## Adjusting the strain along [100] under uniaxial stress to obtain a target volume per atom for NiPd2PtSi4 (Pm)

Calculations with MACE-MPA-0 in MACE 0.3.16 were used to establish the strain along [100] under uniaxial stress at which NiPd2PtSi4 (Pm) attained a volume per atom of 14.213 Å³, with a tolerance of 0.008 Å³. The grid of settings comprised -1, 0, +1 and +2 % only.

At +1 %, the initial calculation yielded 14.275 Å³. The run so far had given a value that was too high. The next setting, -1 %, was taken on the side indicated because stretching a crystal usually gives it more volume. It yielded 14.194 Å³.

The runs at -1 % and +1 % lay on either side of the target. The next calculation, at 0 %, gave 14.234 Å³. Between -1 % and 0 %, two adjacent settings, the results enclosed the target of 14.213 Å³, but neither came within the tolerance. The closer of the two was -1 %, which gave 14.194 Å³. By linear interpolation, the target would be reached at about -0.5 %.